# Finding the biaxial strain in the (100) plane that gives LaYV2O8 (I-4) a target density

At what biaxial strain in the (100) plane does the density of LaYV2O8 (I-4) reach 5.26 g/cm³, within 0.01 g/cm³? We answer this with PBEsol calculations in GPAW. Only -3, -2, -1 and 0 % can be used as settings for the runs.

The run at -2 % comes out at 5.21 g/cm³. The value so far is too low. Since stretching a crystal usually lowers its density, the next run uses -3 %, which gives 5.26 g/cm³. This is close enough to 5.26 g/cm³, and the search ends after two runs.